Search for the pressure that brings the mean nearest-neighbour distance of CdS (wurtzite) to 2.5235 Å, within 0.0030 Å. The values are calculated with PBE in Quantum ESPRESSO 7.5. Only the following settings are available: 0, 1, 2, 3 and 4 GPa.

Start at 2 GPa. Result: 2.5363 Å. Because pressure usually brings the atoms closer together and the current value is too high, the next setting to try is 4 GPa. This yields 2.5112 Å. From the last two runs, a straight line puts the target at about 3.0 GPa. At 3 GPa the value is 2.5233 Å. The tolerance is met. The search stops here.

The runs described so far are listed below in order.

| pressure (GPa) | mean nearest-neighbour distance (Å) |
|---|---|
| 2 | 2.5363 |
| 4 | 2.5112 |
| 3 | 2.5233 |